The target is a density of states near the Fermi level of 0.61 states/eV per atom, within 0.01 states/eV per atom. The candidates are 8 sheets that contain vanadium. Each is calculated in turn with rVV10 in the unnamed code. From earlier calculations we have the following mean nearest-neighbour distances.

| candidate | form | mean nearest-neighbour distance (Å) |
|---|---|---|
| ZrHfV2Se8 | 2 layers | 2.59 |
| TiVP2Te6 | single layer | 2.56 |
| VCr2Te4Se2 | 2 layers | 2.60 |
| VSnS4 | 2 layers | 2.41 |
| VCrP2Se8 | 2 layers | 2.31 |
| VPtSnS6 | 2 layers | 2.43 |
| VNi3Te8 | 2 layers | 2.62 |
| VMoO5 | 2 layers | 1.73 |

We limit the rule to sheets that contain vanadium. For these, earlier results show that a larger mean nearest-neighbour distance mostly means a higher density of states near the Fermi level. The next candidate is chosen accordingly. We start with VMoO5. The result is 0.10 states/eV per atom. The value falls short of the target. We pick a larger mean nearest-neighbour distance. VCr2Te4Se2 has 2.60 Å and yields 0.54 states/eV per atom. The result lies below the target. So we move to a larger mean nearest-neighbour distance. VNi3Te8, with 2.62 Å, gives 0.61 states/eV per atom. This matches the target of 0.61 states/eV per atom. The crystal sought is found after three runs.